The task is to determine the pressure at which the volume per atom of GaIn2Te2Se (Immm) reaches 25.3 Å³, within 0.1 Å³. This is addressed by calculations with LDA in CP2K. Only the following settings can be evaluated: 0, 1, 2 and 3 GPa.

The starting point is 0 GPa. The result there is 25.7 Å³.

At this stage the result is too high. It is known that pressure lowers the volume per atom. The search therefore moves to 2 GPa, where the value is 24.9 Å³.

Drawing a straight line through the two most recent results gives an estimate of about 1.0 GPa. At 1 GPa, the nearest setting available, the value is 25.3 Å³.

The result agrees with the target of 25.3 Å³ within the tolerance, so no further runs are needed.